At which biaxial strain in the (001) plane does the volume per atom of W3Mo3B2P2 (Amm2) reach 12.94 Å³, within 0.03 Å³? Calculations with PBEsol in GPAW 26.7.0 are used to answer this. Calculations are available at -2, -1, 0, +1 and +2 % and at no other settings.

The first run, at +1 %, gives 12.79 Å³. With the current result too low, the next step follows from the fact that stretching a crystal usually gives it more volume. That step is +2 %, and its value is 12.95 Å³. That is close enough to the target of 12.94 Å³, so no further run is needed.